## A target mean nearest-neighbour distance among crystals of space group Pm-3m

Among 12 crystals of space group Pm-3m, the aim is to find one with a mean nearest-neighbour distance of 2.18 Å, within 0.03 Å, calculating one candidate at a time with r2SCAN in VASP 6.6.1.

Already known for all candidates, the mean atomic mass is collected in the table below.

```
candidate  mean atomic mass (u)
Na3ClO                     24.1
MgNi3C                     42.5
Mg3CdO4                    31.2
Zr3VN4                     47.6
Ca3MgSe4                   57.6
LaY3Se4                    90.2
La4As3N                    99.3
TiGa3N4                    39.1
YP6                        39.2
Mn3PdN                     57.0
Ti4CN3                     30.7
Sr3PbO4                    66.8
```

The choice of the next candidate draws on earlier results for crystals of space group Pm-3m: there, a higher mean atomic mass mostly accompanies a larger mean nearest-neighbour distance. For YP6, the first candidate, the mean nearest-neighbour distance comes out as 2.32 Å. Next comes Ti4CN3, chosen for its lower mean atomic mass of 30.7 u because the last result was too high, and it yields 2.13 Å. According to a linear estimate from the last two results, the target lies at a mean atomic mass of about 32.9 u. Among those left, Mg3CdO4 is nearest (31.2 u) and gives 2.20 Å. Here the tolerance is met, and this crystal is the one that was looked for.